Among 11 crystals of three elements, we look for one with a maximum zone-centre phonon frequency without LO shift of 329 cm⁻¹, within 20 cm⁻¹. The maximum zone-centre phonon frequency without LO shift is calculated with PBE in SIESTA 5.4.2 for one candidate after another.

The bulk modulus of each candidate is known from earlier calculations and is listed below.

```
candidate  structure  bulk modulus (GPa)
MgZnSe2         R-3m                  67
LiRhO2          R-3m                 116
GaAuSe2          R3m                  48
Hf2CN         P4/mmm                 255
VNiF             R3m                  82
MgHgS2         P-4m2                  54
HfNbC2        P4/mmm                 270
CdZnS2        Pmc2_1                  69
YScN2           P3m1                 128
TaNbN2           P-6                 294
Cs5ICl4       P4/mmm                  12
```

To choose the next candidate, we use a trend seen in earlier results for crystals of three elements: where the bulk modulus is higher, the maximum zone-centre phonon frequency without LO shift is mostly higher as well.

First we calculate GaAuSe2 and find 226 cm⁻¹. The result is below the target. We therefore try VNiF, with a higher bulk modulus of 82 GPa, and obtain 458 cm⁻¹. The last two results, joined by a straight line, reach the target at a bulk modulus of roughly 63 GPa. MgZnSe2, with 67 GPa, is the nearest candidate left, and its result is 261 cm⁻¹. Too low, then, and so the next candidate should have a higher bulk modulus. We take CdZnS2 (69 GPa) and find 324 cm⁻¹. That is close enough to the target of 329 cm⁻¹, so this crystal is our answer.